Identifying, among crystals with the rock-salt structure, a crystal with a specified mean nearest-neighbour distance

Which of 15 crystals with the rock-salt structure has a mean nearest-neighbour distance of 2.1525 Å, to within 0.0400 Å? To answer this, the mean nearest-neighbour distance is calculated with LDA in Quantum ESPRESSO 7.5 for one candidate at a time. The following table lists the candidates together with their known mean atomic mass.

```
candidate  mean atomic mass (u)
BP                         20.9
LaSb                      130.3
LaAs                      106.9
PbSe                      143.1
LaP                        84.9
NbAs                       83.9
YS                         60.5
SnTe                      123.2
AuBr                      138.4
YSe                        83.9
LaN                        76.5
VO                         33.5
LiBr                       43.4
ZnSe                       72.2
MoP                        63.5
```

For crystals with the rock-salt structure, earlier results suggest that a higher mean atomic mass usually accompanies a larger mean nearest-neighbour distance, and the candidates are chosen with this in mind.

For LiBr, the first candidate, the calculation yields 2.6547 Å.

Since the value exceeds the target, the next candidate should have a lower mean atomic mass. The choice falls on BP (20.9 u), which gives 2.1382 Å.

This crystal is therefore the one sought, and the search ends.